This section searches 10 films with (0001) faces for an ionisation energy of 6.145 eV, with a tolerance of 0.100 eV. Each candidate is calculated in turn with PBEsol using Quantum ESPRESSO.

Earlier calculations provide the band gap for all candidates. These values are collected below.

```
candidate         crystal structure                    film  band gap (eV)
Ge15As2N18(0001)                  –  8 Å, As at the surface            0.9
C(0001)                    P6_3/mmc         8.3 Å, H-capped            2.7
SnO2(0001)                   P3_121                  10.4 Å            1.8
AlGa3O6(0001)                     –  9 Å, Al at the surface            3.1
Sr3GaN3(0001)                P6_3/m                   5.4 Å            0.8
CaMg2Bi2(0001)                P-3m1                  15.2 Å            0.6
MgGeO3(0001)                    R-3                  13.8 Å            3.8
MgSnO3(0001)                    R-3                  14.1 Å            2.9
Rb3Sb(0001)                P6_3/mmc                   5.6 Å            0.4
Sb(0001)                       R-3m                   3.7 Å            0.9
```

Within films with (0001) faces, earlier results link a larger band gap to a higher ionisation energy in most cases. The candidates are chosen accordingly.

1. For Rb3Sb(0001), the first candidate, the calculation gives 2.100 eV.
2. Because the result is too low, AlGa3O6(0001) is calculated next. Its band gap of 3.1 eV is larger, and it yields 6.893 eV.
3. From a linear estimate, the target corresponds to a band gap of about 2.7 eV. The search continues with C(0001), whose band gap of 2.7 eV is nearest, and obtains 3.571 eV.
4. A straight line through the last two results places the target at a band gap of about 3.0 eV. Of the remaining candidates, MgSnO3(0001) comes closest with 2.9 eV, and it gives 6.152 eV.

This crystal matches the target 6.145 eV, so the search stops here after four runs.